I wanted to find which of 12 crystals of four elements has a mean nearest-neighbour distance of 2.1431 Å, within 0.0300 Å, calculating the mean nearest-neighbour distance for one candidate at a time with PBE in CP2K 2026.2. For every candidate, the mean atomic mass was known beforehand. It is listed below.

<table>
<tr><th>candidate</th><th>structure</th><th>mean atomic mass (u)</th></tr>
<tr><td>HfCrCN</td><td>P3m1</td><td>64.13</td></tr>
<tr><td>AlCd3Ni3As</td><td>Pmm2</td><td>76.90</td></tr>
<tr><td>HgPbSeS</td><td>Pmm2</td><td>129.71</td></tr>
<tr><td>W2SeS6O3</td><td>Cmmm</td><td>57.25</td></tr>
<tr><td>BaSrZr2O6</td><td>Fm-3m</td><td>50.34</td></tr>
<tr><td>ZrTaSi2Ge2</td><td>C2</td><td>78.93</td></tr>
<tr><td>LaScTa2O8</td><td>I-4</td><td>56.15</td></tr>
<tr><td>PtIrSiGe</td><td>Pmn2_1</td><td>122.00</td></tr>
<tr><td>TiNb3Al4Ru8</td><td>R-3m</td><td>77.69</td></tr>
<tr><td>BaSr2Hf3O9</td><td>P4/mmm</td><td>66.14</td></tr>
<tr><td>Sr2HfSi2O8</td><td>P4bm</td><td>41.38</td></tr>
<tr><td>Mg4ZrHfO8</td><td>C2/m</td><td>35.35</td></tr>
</table>

For crystals of four elements, earlier results show that a higher mean atomic mass mostly goes with a larger mean nearest-neighbour distance, and I choose the next candidate on that basis.

I began with TiNb3Al4Ru8, whose mean nearest-neighbour distance I calculated as 2.6522 Å.

To bring the value down, I picked Mg4ZrHfO8, with a lower mean atomic mass (35.35 u), and got 2.0619 Å.

The two latest results, joined by a straight line, point to a mean atomic mass of roughly 41.17 u. I chose Sr2HfSi2O8, whose mean atomic mass of 41.38 u is closest, and got 1.8203 Å.

For Sr2HfSi2O8 the value moved the wrong way, so the mean atomic mass is only a rough guide. The search continued. Since the value falls short of the target, I took AlCd3Ni3As, whose mean atomic mass is higher at 76.90 u. The result was 2.6125 Å.

Linear estimate: mean atomic mass of about 55.85 u. Nearest remaining candidate: LaScTa2O8, 56.15 u. Result: 1.9582 Å.

By a linear estimate from the last two results, the target corresponds to a mean atomic mass near 62.01 u. The closest candidate left is HfCrCN, at 64.13 u. It gave 2.1269 Å.

This crystal is the one I was looking for.